Among 9 films that contain lithium, which has an ionisation energy of 4.3 eV, within 0.1 eV? We calculate the ionisation energy for one candidate after another with SCAN in VASP. Structural relaxation was carried out separately, with PBE, prior to these calculations. The band gap of each candidate is known from earlier calculations and is listed below.

<table>
<tr><th>candidate</th><th>crystal structure</th><th>film</th><th>band gap (eV)</th></tr>
<tr><td>LiZnSb(10-10)</td><td>P6_3mc</td><td>11.6 Å</td><td>0.324</td></tr>
<tr><td>Li2ScBiS4(010)</td><td>C2/m</td><td>7.6 Å</td><td>2.595</td></tr>
<tr><td>Li4In2Te3(111)</td><td>–</td><td>11 Å, In at the surface</td><td>1.951</td></tr>
<tr><td>LiBiI4(110)</td><td>Imma</td><td>12.5 Å</td><td>2.046</td></tr>
<tr><td>Li2PdH4(101)</td><td>I4/mmm</td><td>3.7 Å</td><td>2.916</td></tr>
<tr><td>CsLiBr2(100)</td><td>P4/nmm</td><td>15.7 Å</td><td>4.912</td></tr>
<tr><td>Li4Cu2Te3(111)</td><td>–</td><td>11 Å, Cu at the surface</td><td>1.115</td></tr>
<tr><td>LiBeAs(100)</td><td>P4/nmm</td><td>11.3 Å</td><td>1.570</td></tr>
<tr><td>Na2Li4Te3(111)</td><td>–</td><td>11 Å, Na at the surface</td><td>2.052</td></tr>
</table>

In earlier results for films that contain lithium, crystals with a larger band gap mostly have a higher ionisation energy. This rule, which applies to films that contain lithium, directs the search.

For Li2PdH4(101), the first candidate, the calculation gives 5.9 eV. The value exceeds the target, so the choice moves to a smaller band gap. Li4Cu2Te3(111) (1.115 eV) gives 5.1 eV. This result is too high. A crystal with a smaller band gap is tried next. That is LiZnSb(10-10), with a band gap of 0.324 eV. It gives 4.3 eV. The condition is satisfied, and the search is complete after three runs.